We want to find the biaxial strain in the (001) plane at which Ti2NbMoO8 (C222) has a volume per atom of 12.569 Å³, give or take 0.030 Å³. To find it, we run PET-OMat-S calculations in UPET. The available settings are limited to -4.5, -3, -1.5 and 0 %.

At -4.5 %, the first calculation yields 12.381 Å³. Our current value is too low, and stretching a crystal usually gives it more volume. The search therefore moves to -1.5 %, which gives 12.729 Å³.

From a straight line through the previous two runs, the estimate is about -2.9 %. The next run is at -3 %, as near to it as we can get, giving 12.561 Å³. This is close enough to the target, and no further runs are needed.